### The volume per atom of Ag3SbS3 (R3c) as a function of pressure

At what pressure is the volume per atom of Ag3SbS3 (R3c) equal to 22.8 Å³, within 0.1 Å³? We settle this with PBE calculations in the unnamed code. Only the settings 0, 0.5, 1, 1.5 and 2 GPa can actually be computed here.

The first run, at 0 GPa, gives 23.8 Å³.

We are too high at the moment. Recall that pressure lowers the volume per atom. Following that, we try 1 GPa next, which gives 22.8 Å³.

This is within the tolerance, and no further runs are needed.